Pressure required for a chosen lattice parameter a in ZrPdF6 (R-3)

We looked for the pressure that brings the lattice parameter a of ZrPdF6 (R-3) to 5.0083 Å (tolerance 0.0200 Å), calculating with r2SCAN in VASP. The settings open to us are limited to 0, 1.5, 3, 4.5 and 6 GPa.

We started at 0 GPa, which gives 5.3071 Å.

Pressure usually shortens the lattice parameters, as is well established. With the value too high, the search moves to 3 GPa and obtains 5.0071 Å. This is close enough to 5.0083 Å, and the search ends after two runs.